We ask at which biaxial strain in the (001) plane the maximum zone-centre phonon frequency without LO shift of BPS4 (I222) reaches 733 cm⁻¹, within 1 cm⁻¹, and answer this with calculations using r2SCAN+D3(BJ) in GPAW. Runs are available at 0, +1.2, +2.4 and +3.6 % and at no other settings.

We begin at 0 % and obtain 741 cm⁻¹. With the first run at the edge of the range and its value too high, every remaining candidate lies on one side. The search turns to +2.4 % and obtains 724 cm⁻¹.

The two most recent runs define a straight line that meets the target at about +1.1 %. The run at +1.2 %, the nearest available setting, gives 733 cm⁻¹. The value now falls within the tolerance, which ends the search after three runs.